### Finding the strain along [0001] under uniaxial stress that gives Fe6Si3Ge2Sn (P3m1) a chosen mean nearest-neighbour distance

The task was to set the strain along [0001] under uniaxial stress so that Fe6Si3Ge2Sn (P3m1) had a mean nearest-neighbour distance of 2.3871 Å, within 0.0020 Å. Calculations with PBEsol in VASP 6.6.1 answered it. Runs were possible only at 0, +1.2, +2.4 and +3.6 %.

The search began at 0 %, which gave 2.3795 Å.

We had a value that was too low. The physics was clear: stretching a crystal usually moves its atoms apart. So +2.4 % came next. Its result was 2.4038 Å.

From the last two runs, a straight line gave about +0.8 %. We took +1.2 %, the closest available. It gave 2.3916 Å.

Results for the neighbouring settings 0 % and +1.2 % bracketed the target of 2.3871 Å. Neither was close enough. The best was +1.2 %, with 2.3916 Å. A straight line between the two results hit the target at about +0.8 %. No setting was found.